### K3Ta2NbO9 (P4/mmm): finding the biaxial strain in the (110) plane for a given mean nearest-neighbour distance

Search for the biaxial strain in the (110) plane that brings the mean nearest-neighbour distance of K3Ta2NbO9 (P4/mmm) to 2.144 Å, within 0.001 Å. The values are calculated with PBEsol in VASP 6.6.1. Runs can be made only at -1, 0, +1 and +2 %. Settings in between cannot be run.

The search begins at 0 %, with a result of 2.158 Å.
Because stretching a crystal usually moves its atoms apart and the current value is too high, the next setting to try is -1 %. This yields 2.144 Å.
The tolerance is met. The search stops here.